We search among 15 crystals that contain lutetium for one with an elastic constant C44 of 81 GPa. A difference of 4 GPa is allowed. Each candidate is calculated in turn with MACE-MPA-0 in MACE.

Below is the formation energy of each candidate, as found in earlier calculations.

| candidate | formation energy (eV/atom) |
|---|---|
| Lu4MgZnPd2 (R-3m) | -0.553 |
| LuYO3 (P3m1) | -3.702 |
| LuTiSO2 (P4/mmm) | -2.384 |
| LaLu2ScO6 (P3m1) | -3.613 |
| LuGa3 (Cu3Au type) | -0.512 |
| Lu2O3 (P-3m1) | -3.774 |
| Lu2ScAlO6 (P4/mmm) | -3.137 |
| Lu4ScAl2GaO12 (R3) | -3.327 |
| LuScGa2O6 (P-3m1) | -2.888 |
| LuAl2BiO6 (P4/mmm) | -2.723 |
| LaLuBiP (R3m) | -1.196 |
| LuAl5 (P6/mmm) | -0.112 |
| LuScO3 (R-3c) | -3.553 |
| La2Lu2Y2O9 (P3m1) | -3.621 |
| LuYS3 (R32) | -2.071 |

Among crystals that contain lutetium, a higher formation energy mostly goes with a lower elastic constant C44. Earlier results show this. It guides our choice.

The first candidate is La2Lu2Y2O9. Its elastic constant C44 comes out as 64 GPa.

Too low. We need a lower formation energy, so we take Lu2O3 (-3.774 eV/atom). It gives 89 GPa.

This lies above the target. So we move to a higher formation energy. LuYO3 has -3.702 eV/atom and gives 84 GPa.

It is within the tolerance, so the search ends with this crystal.